**Finding the biaxial strain in its plane that sets the work function of CuTe (single layer)**

This search determines the biaxial strain in its plane that brings the work function of CuTe (single layer) to 4.422 eV (tolerance 0.007 eV). Each run is a PBE+D3 calculation in Quantum ESPRESSO 7.5. All calculations used structures relaxed beforehand with PBEsol. Runs are available only at 0, +0.5, +1 and +1.5 %.

A first calculation at +0.5 % yields 4.379 eV. This is too low, and one run does not show which way to go, so a second run is made at +1.5 %. It gives 4.468 eV. A straight line through the last two runs reaches the target at about +0.98 %. The nearest available setting, +1 %, gives 4.424 eV. The search is complete after three runs, since this value is within the tolerance.